Setting the distance to the site's neighbours of GeO2 (rutile) through the choice of share of Ge replaced by In

Task: find the share of Ge replaced by In at which GeO2 (rutile) has a distance to the site's neighbours of 2.0832 Å ± 0.0020 Å, using PBEsol in Quantum ESPRESSO. Calculations are limited to the settings 0, 6.25, 12.5 and 25 %.

The first run, at 0 %, gives 1.8957 Å.

With the starting setting at one end of the range giving too low a value, all remaining candidates lie on one side. Running 6.25 % gives 2.0755 Å.

Right direction, too small a step. The next run is further on, at 25 %, and gives 2.0821 Å.

That meets the target 2.0832 Å within the tolerance. Search complete after three runs.

Below are the runs described above, in order of execution.

```
share replaced (%)  mean distance to neighbours (Å)
0                                            1.8957
6.25                                         2.0755
25                                           2.0821
```